Using the unnamed code with LDA, we determined which pressure brings the shortest interatomic distance of MoSi2 (I4/mmm) to 2.545 Å, allowing a deviation of 0.003 Å. Runs are available at -2, 0, 0.9, 2.1, 4.5, 9 and 30 GPa and at no other settings.

The first run, at 0 GPa, gives 2.563 Å. Given that pressure usually brings the atoms closer together, and that the value found so far is too high, the search continues at 2.1 GPa. The result there is 2.558 Å. The last two values, joined by a straight line, point to about 7.56 GPa. Since 9 GPa is the closest available setting, it was used next and gives 2.544 Å. This lies within the tolerance, and the search ends here.